Among 9 crystals of space group P4/mmm, we look for one whose Young's modulus comes to 188 GPa, allowing 10 GPa either way. We calculate the Young's modulus with PET-OMAD-S in UPET, one crystal at a time. Earlier calculations give us the mean nearest-neighbour distance of every candidate. These values are collected in the following table.

```
candidate  mean nearest-neighbour distance (Å)
TiAl2Ag                                   2.79
TaCo2Rh                                   2.60
ScZrRu2                                   2.77
ZnPdW6                                    2.77
InBi                                      3.42
HfTaC2                                    2.25
Ti2FeRe                                   2.61
Al3Ag                                     2.82
Ca2YPC                                    2.58
```

Earlier results for crystals of space group P4/mmm show that those with a larger mean nearest-neighbour distance mostly have a lower Young's modulus. We can use this to guide our choice among the candidates.

We begin the search with TaCo2Rh. The result is 355 GPa. To bring the value down, a crystal with a larger mean nearest-neighbour distance is needed. Al3Ag, with a mean nearest-neighbour distance of 2.82 Å, gives 93 GPa. Since the value is too low, a crystal with a smaller mean nearest-neighbour distance is chosen next. This is Ti2FeRe, with 2.61 Å, and it gives 210 GPa. The result is above the target. Moving to a larger mean nearest-neighbour distance leads to ScZrRu2, whose mean nearest-neighbour distance is 2.77 Å. The calculation gives 187 GPa. This lies close enough to 188 GPa, so the search ends with this crystal after four runs.